The aim is to find the strain along [100] under uniaxial stress at which the uniaxial stress of ZrS2 (Pca2_1) reaches 1.2 GPa, within 0.1 GPa. This is determined by calculations with GFN1-xTB in tblite. Of all conceivable settings, runs are possible only at -1.5, -0.75, +0.75 and +1.5 %.

An initial calculation at −1.5 % resulted in −1.5 GPa. It is known that more stretching needs more tensile stress. Because the current value is too low, +0.75 % was chosen next, and it yielded 0.7 GPa. Joining the last two results by a straight line puts the target at roughly +1.26 %. At +1.5 %, the nearest available setting, the result was 1.2 GPa. This is within the tolerance of the target, and the search was ended after three runs.